Finding the strain along [1-100] under uniaxial stress that gives Mg4H2O5 (P-3m1) the wanted band gap

The task is to find the strain along [1-100] under uniaxial stress that brings the band gap of Mg4H2O5 (P-3m1) to 5.05 eV, within 0.01 eV, using r2SCAN+rVV10 in VASP. One thing to keep in mind is that the structures were relaxed beforehand with a different method, PBE+D3(BJ). Our options for the calculation are 0, +0.5, +1 and +1.5 %. Any answer has to be one of these.

Starting with 0 %, the result is 5.08 eV. Look at where we started: an end of the range, and the value was already too high. Only one direction is left, so we go to +1 %, which gives 5.02 eV. If the change were linear, the target would be at about +0.50 %. Nearest to that is +0.5 %, and the run there gives 5.05 eV. So +0.5 % is our answer, with 5.05 eV, found in three runs.